Screening crystals of space group Amm2 for a target minimum direct gap

The target is a minimum direct gap of 1.944 eV, within 0.050 eV, among 9 crystals of space group Amm2. The minimum direct gap is obtained for one candidate at a time from PBE0@PBE calculations in GPAW 26.7.0. The crystal structures used here had previously been relaxed with rev-vdW-DF2.

Prior to the search, the mean atomic mass of each candidate is known. These values are given below.

| candidate | mean atomic mass (u) |
|---|---|
| HgSbI2N | 118.03 |
| WMoO6 | 46.97 |
| Sn2SeS | 87.11 |
| HgAsI2N | 108.66 |
| Pb2SeS | 131.36 |
| InB7N8 | 18.91 |
| HgPI2N | 99.87 |
| InB2N3 | 29.74 |
| AlB2N3 | 15.10 |

In earlier results for crystals of space group Amm2, the mean atomic mass and the minimum direct gap mostly move in opposite directions: a higher mean atomic mass goes with a smaller minimum direct gap. This is used to select candidates.

1. Starting with AlB2N3, the calculation gives a minimum direct gap of 5.194 eV.
2. As the value exceeds the target, the next candidate is chosen with a higher mean atomic mass. This is HgSbI2N (118.03 u), which yields 3.045 eV.
3. With the value too high, Pb2SeS is chosen next for its higher mean atomic mass of 131.36 u. Its result is 1.912 eV.

This crystal is therefore the one sought, and the search ends.